## Finding the pressure that gives WMo3S8 (Pmm2) a chosen mean nearest-neighbour distance

For WMo3S8 (Pmm2), the mean nearest-neighbour distance should reach 2.3755 Å, within 0.0007 Å. The task is to find the pressure at which this happens. Each run is a PET-OMAD-S+D3(BJ) calculation in UPET. We were limited to runs at 0, 1.5, 3 and 4.5 GPa.

A first run is made at 3 GPa. It gives 2.3712 Å. So far the result is too low. Since pressure usually brings the atoms closer together, the next setting should be 1.5 GPa. The run with 1.5 GPa gives 2.3758 Å. The target of 2.3755 Å is met within the tolerance. The search took two runs.